Selection among crystals of space group Cm by band gap

We sought, among 10 crystals of space group Cm, one with a band gap of 0.74 eV, within 0.10 eV. The band gap was calculated for one candidate at a time, using PBE in CP2K. The crystal structures used here had previously been relaxed with PBEsol. Each candidate's mean atomic mass, known in advance, appears in the table below.

| candidate | mean atomic mass (u) |
|---|---|
| Al3Ga5N8 | 34 |
| GaIn3As2P2 | 78 |
| Al5As3P2 | 42 |
| YAlGaN3 | 38 |
| TaNbC2 | 74 |
| Ta5WN6 | 98 |
| Y2AlGaO6 | 37 |
| TiNb2MoC2 | 59 |
| Y2ScAlGaN5 | 39 |
| YScInN3 | 48 |

For crystals of space group Cm, earlier results indicate that the band gap is mostly smaller where the mean atomic mass is higher. This served as a guide in the search.

Starting with Al3Ga5N8, we obtain a band gap of 2.68 eV. Next, TaNbC2 was chosen for its higher mean atomic mass of 74 u, since the previous value was too high. It yields 0.00 eV. Following the linear estimate of about 63 u for the mean atomic mass, the next candidate was TiNb2MoC2 (59 u), which yields 0.00 eV. The result falls short of the target. Moving to a lower mean atomic mass, we calculated YScInN3 (48 u) and obtained 0.98 eV. With the results in hand and the search rule applied, the wanted crystal is expected to have a mean atomic mass between 48 u and 59 u. Among the candidates not yet tried, none lies in that range, and the search therefore ends here. The closest value was found for YScInN3, namely 0.98 eV.